Among 14 crystals of space group C2/m, we search for one whose Young's modulus equals 309.4 GPa to within 10.0 GPa. Each candidate is calculated in turn with SevenNet-0 in SevenNet. Earlier calculations give the volume per atom of each candidate, as listed in the following table.

| candidate | volume per atom (Å³) |
|---|---|
| Ca2LaRuO6 | 14.215 |
| Cs3Mg3Br7Cl2 | 33.086 |
| ScTaO4 | 14.036 |
| ZrHfSi4 | 16.645 |
| Ta5MoC6 | 11.137 |
| CuAu3Sn4 | 22.661 |
| Y6ScAlN8 | 13.645 |
| MgHfO3 | 13.238 |
| Al3CoIr2 | 13.147 |
| Sr4GeSnO8 | 14.359 |
| ZrNbSi4 | 15.957 |
| Sc3Ga2N5 | 10.837 |
| HfTi2Nb3N6 | 10.738 |
| Ti2SiGeO8 | 9.780 |

Earlier results give a useful pointer here: among crystals of space group C2/m, those with a larger volume per atom tend, in most cases, to have a lower Young's modulus.

A first calculation on Sc3Ga2N5 yields 293.1 GPa. As the value is too low, the next candidate should have a smaller volume per atom. For Ti2SiGeO8, with 9.780 Å³, the calculation gives 303.4 GPa. The search thus ends with this crystal, which matches the target of 309.4 GPa within the tolerance. In total it took two runs.